Question: at which pressure does the Fermi velocity of ZrTi (CsCl type) reach 3.242 ×10⁵ m/s, within 0.030 ×10⁵ m/s? Calculations with PBEsol in FLEUR answer it. Structure relaxation precedes these calculations and uses PBE. Runs are possible only at 0, 5, 10 and 15 GPa.

At 10 GPa, the first result is 3.501 ×10⁵ m/s. The value is too high. To learn which way it moves, we run at 15 GPa as well and obtain 3.733 ×10⁵ m/s. By a straight line through the two latest runs, the target falls at about 4.4 GPa. The closest setting, 5 GPa, yields 3.261 ×10⁵ m/s. With this result inside the tolerance, the search ends. It takes three runs in all.

All runs described above appear here in the order of their execution.

```
pressure (GPa)  mean Fermi velocity (×10⁵ m/s)
10                                       3.501
15                                       3.733
5                                        3.261
```